# Screening crystals of four elements for a specified maximum zone-centre phonon frequency without LO shift

Which of these 11 crystals of four elements reaches a maximum zone-centre phonon frequency without LO shift of 179.65 cm⁻¹, within 20.00 cm⁻¹? Candidates are calculated singly with SevenNet-0 in SevenNet.

From earlier calculations, the candidates have the following values of volume per atom.

```
candidate    structure  volume per atom (Å³)
PdPtSiGe        Pmc2_1                  16.0
Ge4TeSeS2         Pmmm                  22.9
ZrAl2PbO6       P4/mmm                  10.5
Rb3TaNb2O9          Cm                  14.1
Hf2CoNi3Si4       C222                  13.6
ZnCdHgS3          P3m1                  24.4
HfTiW2Si4         Pmm2                  15.6
Ca2ZrRuO6       P4/mmm                  13.4
Ba3HfTi2O9        Pmm2                  14.0
ZrHfPb2O6          R3m                  15.0
Zr2CuSbO6       P4/mmm                  13.9
```

For crystals of four elements, earlier results show that those with a larger volume per atom mostly have a lower maximum zone-centre phonon frequency without LO shift, so the choice follows volume per atom.

Candidate 1 is Ca2ZrRuO6, which gives 740.79 cm⁻¹. To bring the value down, we choose a larger volume per atom. Ge4TeSeS2 has 22.9 Å³ and gives 179.78 cm⁻¹. This is the crystal sought, found after two runs.